Which of 14 crystals that contain iodine has a band gap of 0.772 eV, to within 0.090 eV? To find out, the band gap is calculated for one candidate at a time with rev-vdW-DF2 in VASP. The table that follows sets out the mean nearest-neighbour distance for each candidate, taken from earlier calculations.

```
candidate   structure  mean nearest-neighbour distance (Å)
NbAsI           P-6m2                               2.7339
SeI2           rutile                               2.8300
TiWP2I2         P-6m2                               2.5957
GePbI2Br2        R-3m                               3.0500
CoNiPI           P3m1                               2.2327
TeI              Aea2                               2.9754
SI2            rutile                               2.7150
Ru2I3Cl3         Amm2                               2.4980
FeI3         P6_3/mcm                               2.6144
NiI2        CdI2 type                               2.7213
GeBi2As2I2       R-3m                               2.9877
Sr3SnI8          P3m1                               3.2630
PbI2             R-3m                               3.2496
Na2ICl           Amm2                               2.8279
```

Earlier results for crystals that contain iodine show that those with a larger mean nearest-neighbour distance mostly have a larger band gap as well, which helps to guide the choice.

1. The first candidate is GePbI2Br2, with a band gap of 1.309 eV.
2. That is too high, so the next candidate should have a smaller mean nearest-neighbour distance: SeI2, with 2.8300 Å. It gives 0.710 eV.

This crystal is the one the search set out to find.